Which of 14 crystals that contain magnesium comes to a band gap of 0.88 eV, within 0.10 eV? Calculations with AM05 in Quantum ESPRESSO 7.5, made one candidate at a time, answer this. The structures used here had previously been relaxed with PBEsol. Below, each candidate is listed with its mean atomic mass, which is already known.

| candidate | structure | mean atomic mass (u) |
|---|---|---|
| Mg3ZnSe4 | R-3m | 56.77 |
| MgCrO2 | P4/mmm | 27.07 |
| MgZn2Te3 | I-4m2 | 89.64 |
| Mg2Cd2TeS3 | Pm | 62.15 |
| MgGeO3 | C2/m | 28.99 |
| MgCdHF3 | Cmcm | 32.45 |
| Mg2GeO4 | spinel | 26.46 |
| Mg11Co2 | I-43m | 29.63 |
| Mg3ZnO4 | R-3m | 25.29 |
| MgAuAs | P6_3mc | 98.73 |
| Mg3ZnS4 | R-3m | 33.32 |
| MgO | wurtzite | 20.15 |
| MgZn3Se2S2 | R3m | 55.31 |
| Mg3Sb2 | P-3m1 | 63.29 |

Earlier results show a tendency among crystals that contain magnesium: a higher mean atomic mass mostly goes with a smaller band gap. This served as a guide for the choice. I began with Mg3ZnS4, which gave 1.69 eV. As the result was above the target, the next candidate needed a higher mean atomic mass. MgZn3Se2S2, with 55.31 u, gave 1.58 eV. With the result too high, a higher mean atomic mass was called for, and Mg3Sb2 (63.29 u) came next, giving 0.19 eV. I estimated the required mean atomic mass at about 59.33 u with a straight line through the last two points. Mg3ZnSe4, at 56.77 u, was the closest match left and gave 0.84 eV. That places the crystal within the tolerance, and the search among the candidates ended there.